This section looks for the share of Si replaced by Pb at which the lattice parameter c of Si3Ge3SnC (Amm2) is 11.5482 Å, within 0.1000 Å. All runs use PBEsol in the unnamed code. Calculations can be carried out only at the following settings: 0, 33.3, 66.7 and 100 %.

At 66.7 %, the first run gives 11.8434 Å.

The result lies above the target, but one run cannot tell which way to move. At 100 %, the second run gives 12.0807 Å.

Next, a linear estimate through the last two runs gives about 25 %, so the run is made at 33.3 %, the nearest available. It gives 11.2971 Å.

Since 33.3 % and 66.7 % are adjacent settings whose results enclose the target of 11.5482 Å, no further setting can be tried, and neither result is within the tolerance. The closest value is 11.2971 Å, from 33.3 %. By linear interpolation, the target would be reached at about 49 %.

Listed in the following table are all runs, in the order they were made.

| share replaced (%) | c (Å) |
|---|---|
| 66.7 | 11.8434 |
| 100 | 12.0807 |
| 33.3 | 11.2971 |